Among 15 crystals that contain potassium, a crystal with a band gap of 5.3 eV, within 0.2 eV, is sought. The candidates are calculated individually with r2SCAN in GPAW 26.7.0.

For each candidate, the formation energy has already been calculated. These values are as follows.

| candidate | structure | formation energy (eV/atom) |
|---|---|---|
| KYSn2O6 | P4/mmm | −2.293 |
| CsKPbH6O6 | R3 | −1.245 |
| KSnSb | P6_3mc | −0.432 |
| RbKLiInCl6 | F-43m | −1.906 |
| KZn4As3 | P4/mmm | −0.387 |
| KSn2Cl5 | I4/mcm | −1.441 |
| KAlSiO4 | P6_3 | −2.972 |
| KInS2 | R-3m | −1.155 |
| K5LiS3 | P-62m | −1.176 |
| CsKSn2P2 | P3m1 | −0.438 |
| K4Ag2AsP | Amm2 | −0.477 |
| KGa2AuTe4 | I-4 | −0.442 |
| KTaO3 | Cmcm | −2.655 |
| KSrTaNbO6 | F-43m | −3.032 |
| KCdHCO3 | P-6m2 | −1.320 |

Among crystals that contain potassium, a higher formation energy has in earlier results mostly gone together with a smaller band gap. The search makes use of this tendency. For the first candidate, KYSn2O6, the band gap comes out as 2.4 eV. The result is too low, so a crystal with a lower formation energy is taken next: KAlSiO4, with a formation energy of −2.972 eV/atom. It gives 5.3 eV. Since the value is sufficiently close to the target of 5.3 eV, this is the crystal that was being looked for. The search required two runs.